## Finding the biaxial strain in the (001) plane that gives Si3Ge3N8 (Cc) a target band gap

At which biaxial strain in the (001) plane does Si3Ge3N8 (Cc) attain a band gap of 3.0 eV, within 0.1 eV? PBEsol calculations in Quantum ESPRESSO address this. The accessible settings are limited to 0, +1, +2 and +3 %.

A first calculation at 0 % returns 3.3 eV. An initial calculation at the limit of the range gave a value above the target. Only settings in one direction are therefore left, and +2 % follows with 2.7 eV.

Following a straight line through the latest pair of runs points to roughly +1.0 %. The calculation at +1 % returns 3.0 eV. Since this matches the target of 3.0 eV within the tolerance, no further runs are needed.